We want to find the pressure that brings the band gap of AlGa2Sb3 (Imm2) to 1.96 eV, give or take 0.02 eV, using PBE0@PBE in GPAW 26.7.0. All calculations start from structures relaxed earlier with PBE. Runs can be done at 0, 1.5, 3, 4.5 and 6 GPa, but not at any setting in between or beyond.

Our starting point is 1.5 GPa, which gives 1.64 eV. That is too low, and one run does not show which way to go, so a second run is made at 3 GPa. It gives 1.81 eV.

From a straight line through the two latest results, the target should be reached at about 4.3 GPa. Running at 4.5 GPa, the nearest option, gives 1.89 eV. Drawing a straight line through the last two points puts the target near 5.8 GPa, so we run at 6 GPa, the closest setting available, and get 1.95 eV. That is close enough to the target of 1.96 eV, so the search ends after four runs.